This section identifies a crystal among 12 crystals of space group P6_3/mcm whose density equals 8.057 g/cm³ within 0.200 g/cm³. Each candidate is calculated in turn with PBEsol in VASP. We list the known mean atomic mass of the candidates below.

```
candidate  mean atomic mass (u)
Sr6GaP5                   62.53
Zr5Sn4                   103.44
Cs2CO3                    54.30
Sr6GaAs5                  80.84
Ba5Bi3                   164.20
Na2CO3                    17.66
Ta5C6                     88.80
Hf3Cr2Al3                 90.05
Y5Bi3                    133.93
Ta3SnTe6                 142.72
Sr6GaN5                   55.46
Ti5Si3C                   37.29
```

Among crystals of space group P6_3/mcm, earlier results indicate that the mean atomic mass and the density mostly rise together, with a higher mean atomic mass pointing to a higher density. This guides the search.

The first candidate is Na2CO3, whose density comes out at 2.696 g/cm³.

The result lies below the target, which points to Zr5Sn4 with its higher mean atomic mass of 103.44 u. It yields 7.931 g/cm³.

This makes it the crystal sought, and the search stops here.